Pressure and the density of InPd (CsCl type)

This part of the data set records a search for the pressure that brings the density of InPd (CsCl type) to 10.75 g/cm³, to within 0.04 g/cm³, using calculations with PBE in Quantum ESPRESSO. The settings available for runs are 0, 2.5, 5, 7.5 and 10 GPa, and each run uses exactly one of them.

A first calculation at 0 GPa returns 10.14 g/cm³. The value so far was too low, and since pressure raises the density, the search moved to 2.5 GPa, which gave 10.36 g/cm³. From a straight line through the previous two points, the target should lie at about 6.9 GPa. The run at 7.5 GPa, the closest setting available, returns 10.73 g/cm³. This is within the tolerance of the target, so the search ended here after three runs.